Screening of crystals of space group R-3m that contain selenium for a target elastic constant C44

An elastic constant C44 of 43.12 GPa, within 0.80 GPa, is the target for a search among 8 crystals of space group R-3m that contain selenium. Each candidate is calculated in turn with PBE in VASP.

For each candidate, the formation energy has been obtained in earlier calculations. The values are as follows.

| candidate | formation energy (eV/atom) |
|---|---|
| Sn2TeSe | −0.36 |
| SnPbSe2 | −0.50 |
| Cd2SeS | −0.48 |
| Pb2SeS | −0.55 |
| Sn2SeS | −0.43 |
| Ge2SeS | −0.20 |
| Ge2TeSe | −0.13 |
| Pb2TeSe | −0.49 |

A trend is known from earlier results for crystals of space group R-3m that contain selenium: a higher formation energy mostly goes with a higher elastic constant C44. It is applied here to guide the choice.

A value of 58.71 GPa is calculated for the first candidate, Ge2TeSe. With the result too high, Sn2TeSe is calculated next, as its formation energy of −0.36 eV/atom is lower. The value obtained is 42.67 GPa. This is the crystal that was looked for. The search is concluded after two runs.